Matching a required elastic constant C11 within crystals of space group P3m1

The search covers 11 crystals of space group P3m1, and ends when a candidate with an elastic constant C11 of 56.6 GPa, within 10.0 GPa, is found. Each PET-OMAD-S calculation is done in UPET 0.3.1. Each candidate's mean nearest-neighbour distance is already known from earlier work and is given in the table below.

```
candidate   mean nearest-neighbour distance (Å)
YScInN3                                   2.308
Zn3CdSeS3                                 2.367
AlGaIn2N4                                 1.976
TaNb3Si2C6                                1.989
B3AsPN                                    1.797
Mg2CuAsP                                  2.522
MgCd2S3                                   2.483
ZrTiNbN3                                  2.171
TaNb2MoC2                                 2.154
MgZnCdTe3                                 2.711
MgCd2Te3                                  2.802
```

In earlier results for crystals of space group P3m1, those with a larger mean nearest-neighbour distance have mostly had a lower elastic constant C11. This trend, which holds for crystals of space group P3m1, is used to guide the choice.

Zn3CdSeS3 is tried first and gives 101.2 GPa. Since this lies above the target, the next candidate is Mg2CuAsP, with a larger mean nearest-neighbour distance of 2.522 Å. It gives 102.3 GPa. For Mg2CuAsP the result moves away from the target, which shows that the mean nearest-neighbour distance does not decide everything. As the result is too high, the search moves to a larger mean nearest-neighbour distance, choosing MgZnCdTe3 (2.711 Å). This gives 63.0 GPa. That matches the target of 56.6 GPa, and the search stops after three runs.